# Searching crystals that contain lithium for a given minimum direct gap

Using vdW-DF3-opt2 in Quantum ESPRESSO, I calculate the minimum direct gap of 11 crystals that contain lithium one by one until one comes to 3.317 eV, within 0.100 eV.

For each candidate, the mean nearest-neighbour distance is known from earlier work, and I collect the values in the following table.

```
candidate     structure  mean nearest-neighbour distance (Å)
Li2Ga2TeO3           C2                                 1.96
BaCaLi2Sb2        P-3m1                                 2.99
BaCaLi2As2        P-3m1                                 2.81
BaCaLi2Bi2        P-3m1                                 3.05
Li2Ga2TeSe3          C2                                 2.47
Li2CdSnS4         I-42m                                 2.42
LiInSeS      I2_12_12_1                                 2.47
LiGaSeS      I2_12_12_1                                 2.36
Li2Ga2TeS3           C2                                 2.37
Li2HfF6           P-31m                                 2.01
LiNbO3             P4mm                                 1.93
```

For crystals that contain lithium, a larger mean nearest-neighbour distance has mostly gone with a smaller minimum direct gap in earlier results, and this guides my choice.

1. I start with Li2Ga2TeSe3. The calculation gives 1.897 eV.
2. The result is below the target. I therefore choose Li2HfF6, with a smaller mean nearest-neighbour distance of 2.01 Å, and get 7.723 eV.
3. A straight line through the last two results puts the target at a mean nearest-neighbour distance of about 2.36 Å. Of the candidates left, LiGaSeS comes nearest (2.36 Å), and it gives 2.396 eV.

At this point I have to report that the search found nothing. From the rule I followed and the results collected, the mean nearest-neighbour distance of the wanted crystal should lie between 2.01 Å and 2.36 Å. No candidate still on my list has a mean nearest-neighbour distance in that range. For comparison, the closest result was LiGaSeS's, 2.396 eV.